We have 11 crystals that contain sulfur, and we want to find one with a formation energy of −0.9081 eV/atom, within 0.0300 eV/atom. The formation energy is calculated with PBE+D3(BJ) in GPAW, one candidate at a time.

The table below lists the volume per atom of each candidate, known from earlier calculations.

```
candidate,volume per atom (Å³)
ZrReTeS3 (P3m1),20.702
Sn3Se2S4 (P-1),23.501
VSn2Te3SeS2 (P3m1),24.841
Al4TeSeS2 (P3m1),24.242
Ta4RuS8 (P-3m1),17.334
Ge2Sn2Se7S (Cm),23.557
Ta2Se3S (Cm),20.661
NbWSe2S2 (Cm),19.001
Sb2AsPS6 (Cm),24.323
ReSeS (P3m1),17.731
Sb8Se3S (P3m1),26.759
```

Earlier calculations on crystals that contain sulfur show a trend that guides our choice: crystals of this kind with a larger volume per atom mostly have a higher formation energy.

We begin the search with ZrReTeS3. The result is −0.6944 eV/atom. Since the value exceeds the target, the next candidate should have a smaller volume per atom. The calculation for NbWSe2S2, whose volume per atom is 19.001 Å³, gives −0.8878 eV/atom. The result for NbWSe2S2, −0.8878 eV/atom, meets the target of −0.9081 eV/atom. The search is finished after two runs.